Using GPAW 26.7.0 at the r2SCAN level, we looked for a crystal among 12 phosphorus-doped crystals whose substitution energy is 4.210 eV, within 0.100 eV, one calculation at a time. The table gives the change in volume per atom of each candidate, taken from earlier calculations.

```
candidate  crystal structure                     defect  change in volume (%)
Al4SbAs3               P-43m  P-doped, cell of 32 atoms                −2.309
GeC                     P3m1  P-doped, cell of 30 atoms                 3.904
TiN                rock salt  P-doped, cell of 32 atoms                 3.921
Zn4TeSe3               P-43m  P-doped, cell of 32 atoms                −2.383
Si3Ge2                    Cm  P-doped, cell of 30 atoms                −0.587
TiSn3S8                 R-3m  P-doped, cell of 24 atoms                 1.677
NbSiC2                P6_3mc  P-doped, cell of 32 atoms                 2.965
WSiC2                   P3m1  P-doped, cell of 32 atoms                 3.043
Ta2NbC3                P-3m1  P-doped, cell of 24 atoms                 3.811
Si2Ge                   P3m1  P-doped, cell of 24 atoms                −0.844
Zr2CS               P6_3/mmc  P-doped, cell of 32 atoms                 2.507
Mg2Si           antifluorite  P-doped, cell of 24 atoms                −0.966
```

For phosphorus-doped crystals, earlier results show that a larger change in volume per atom mostly goes with a higher substitution energy. The choice of candidate follows this.

Starting with P-doped Ta2NbC3, we obtain 1.724 eV. Too low. A larger change in volume per atom should help, so P-doped TiN (3.921 %) comes next, giving 4.222 eV. This is the crystal sought, so the search ends here.